# Locating the biaxial strain in the (001) plane at which MgO (rock salt) reaches a target band gap

This section determines the biaxial strain in the (001) plane that gives MgO (rock salt) a band gap of 5.603 eV, within 0.020 eV, from r2SCAN calculations in VASP 6.6.1. The available settings are limited to -1.6, -0.8, 0, +0.8 and +1.6 %.

The first run, at -1.6 %, gives 5.919 eV. Since the first run starts from the edge of the range and gives too high a value, the search can only move one way. The run with 0 % follows and gives 5.729 eV.

A straight line through the last two runs reaches the target at about +1.06 %. The nearest available setting is +0.8 %, which gives 5.604 eV. This value is within the tolerance, which ends the search.